For SiGe3 (P3m1) I look for the strain along [1-100] under uniaxial stress that brings the uniaxial stress to 1.51 GPa, give or take 0.30 GPa, using PET-OMAD-S in UPET. I can only run the calculations at -2.4, -1.2, +1.2 and +2.4 %.

First run at -2.4 %: -2.74 GPa. The last result is too low, and more stretching needs more tensile stress. I therefore chose +1.2 % as the next setting. Result: 1.39 GPa. That is inside the tolerance, and I need no further runs.